## Lattice parameter c of AlIn3N4 (P3m1) versus share of Al replaced by Ga: search for a target value

For AlIn3N4 (P3m1), the share of Al replaced by Ga giving a lattice parameter c of 11.38 Å (within 0.01 Å) is determined by PET-OMat-S calculations in UPET 0.3.1. Runs can be made at 0, 33.3, 66.7 and 100 % and at no other settings.

The first run, at 33.3 %, gives 11.34 Å.

Too low, and the direction is not yet known. A probe at 100 % gives 11.38 Å.

This satisfies the target within tolerance, and the search ends.